Among 12 crystals with the half-Heusler structure, one with a Young's modulus of 31.2 GPa is sought, within 7.0 GPa. The Young's modulus comes from PET-OMat-S runs in UPET 0.3.1, one candidate after the other. Each candidate's formation energy is already known from earlier calculations, as listed below.

| candidate | formation energy (eV/atom) |
|---|---|
| ZnCuP | -0.081 |
| MgMnBi | 0.164 |
| HfNiGe | -0.738 |
| CoSiGe | -0.255 |
| InCuSn | -0.010 |
| HfNiSn | -0.634 |
| TaAlPt | -0.689 |
| HfAlPd | -0.532 |
| HfPtGe | -0.971 |
| HfPdGe | -0.720 |
| InAuSn | -0.189 |
| ScNiSb | -0.883 |

For crystals with the half-Heusler structure, earlier results link a higher formation energy to a lower Young's modulus in most cases, which helps pick the next candidate.

Starting with HfPdGe gives 141.1 GPa. Since the value is too high, ZnCuP is tried next for its higher formation energy of -0.081 eV/atom. It gives 112.4 GPa. Above the target. MgMnBi has a higher formation energy, 0.164 eV/atom, and gives 24.2 GPa. This is the crystal that was looked for, so the search ends.